Aim: find the biaxial strain in the (110) plane at which SiC (zinc blende) has a mean nearest-neighbour distance of 1.896 Å, within 0.001 Å. Calculations with PBEsol in ABINIT. Settings that can be run are limited to 0, +1.5, +3 and +4.5 %.

Starting at 0 %, the result is 1.887 Å. The value is too low. Stretching a crystal usually moves its atoms apart, so the search moves to +3 %, which gives 1.904 Å. From a linear estimate through the last two points, the target lies at about +1.6 %. The nearest setting available is +1.5 %, which gives 1.896 Å. The target was 1.896 Å, and this result is within tolerance. Done.